Here the question is which of 10 crystals of space group Fm-3m gives a band gap of 3.095 eV. A deviation of 0.200 eV is allowed. The band gap is calculated candidate by candidate, using r2SCAN+rVV10 in the unnamed code. We start from known values. Earlier calculations give the formation energy of all candidates, listed here.

| candidate | formation energy (eV/atom) |
|---|---|
| Fe7Ru | 0.153 |
| ZrNbPb2O6 | -2.458 |
| Ba2YNbO6 | -3.467 |
| Ba2TaInO6 | -3.054 |
| TaAlPb2O6 | -2.496 |
| Sr2ZrHfO6 | -3.640 |
| SrGeF6 | -3.318 |
| Fe7Cu | 0.113 |
| Ba2ZrTiO6 | -3.584 |
| TiSnPb2O6 | -2.113 |

Earlier results for crystals of space group Fm-3m show a trend. Those with a higher formation energy mostly have a smaller band gap. This guides the choice.

The search begins with ZrNbPb2O6. The band gap is 0.000 eV.

Too low. The next candidate needs a lower formation energy. That is Sr2ZrHfO6, at -3.640 eV/atom. Its result is 4.114 eV.

Use a straight line through the two latest results. It suggests a formation energy of about -3.347 eV/atom. The nearest candidate left is SrGeF6, at -3.318 eV/atom. It gives 7.233 eV.

SrGeF6 shows the limits of the guide. Its result is further from the target. The formation energy does not explain everything. The search goes on. As the result exceeds the target, the next candidate should have a higher formation energy. TaAlPb2O6, at -2.496 eV/atom, is chosen and yields 3.165 eV.

The value lies within the tolerance. The crystal we wanted has been found.